Among 10 crystals that contain vanadium, we look for one with a maximum zone-centre phonon frequency without LO shift of 476.78 cm⁻¹ ± 20.00 cm⁻¹. Candidates are calculated one by one with r2SCAN in the unnamed plane-wave code.

From earlier calculations, the candidates have the following bulk moduli:

| candidate | structure | bulk modulus (GPa) |
|---|---|---|
| ZrTiVN3 | P3m1 | 283 |
| VRuSi | half-Heusler | 197 |
| TiVSi2 | Pmmm | 156 |
| Ta3VN4 | P-6m2 | 351 |
| VWN2 | Imm2 | 379 |
| ZrVWC2 | R3m | 239 |
| VW2MoC4 | Pmm2 | 360 |
| HfVMoC2 | R3m | 236 |
| Ti2VPt | Heusler | 163 |
| TiVSi4 | F222 | 166 |

Earlier results for crystals that contain vanadium show that those with a higher bulk modulus mostly have a higher maximum zone-centre phonon frequency without LO shift. This guides the choice.

For ZrVWC2, the first candidate, the maximum zone-centre phonon frequency without LO shift is 665.39 cm⁻¹.

Since the value is too high, the next candidate has a lower bulk modulus: TiVSi2, with 156 GPa. Result: 443.40 cm⁻¹.

Linear estimate from the last two results: bulk modulus about 168 GPa. The nearest remaining candidate, TiVSi4 at 166 GPa, gives 470.57 cm⁻¹.

With this result the target 476.78 cm⁻¹ is met, and this crystal is the answer.